## AlBPN (P3m1): the thickness of a film with (11-20) faces that gives a chosen ionisation energy

Goal: the thickness of a film with (11-20) faces at which the ionisation energy of AlBPN (P3m1) reaches 5.286 eV, within 0.020 eV. Calculations use PBEsol in GPAW 26.7.0. Geometry relaxation was done separately, using PBE. Calculations can be done for 6.3, 7.9, 9.5 and 11.1 Å and for no other settings.

At 7.9 Å, the first calculation gives 5.200 eV. Below target. With one point the trend is unknown, so 11.1 Å is tried next. Result: 4.959 eV.

That step went the wrong way. Turning back to 6.3 Å gives 5.277 eV. The value is within the tolerance. The target was 5.286 eV. Runs made: three runs.